# Shear strain between [110] and [001] and the band gap of Ca3PCl3 (Pm-3m)

Calculations with HSE06@PBE in GPAW 26.7.0 were used to find at which shear strain between [110] and [001] the band gap of Ca3PCl3 (Pm-3m) came to 2.79 eV, within 0.01 eV. All crystal structures came from an earlier relaxation with PBEsol. The settings open to the runs were limited to 0, +1.2, +2.4 and +3.6 %.

The search began at 0 %, which gave 2.87 eV.

Because the first run had already used an extreme setting and its value was too high, the search could only move in one direction. The next run used +2.4 %, which gave 2.79 eV.

The result matched the target of 2.79 eV within the tolerance, and no further runs were made.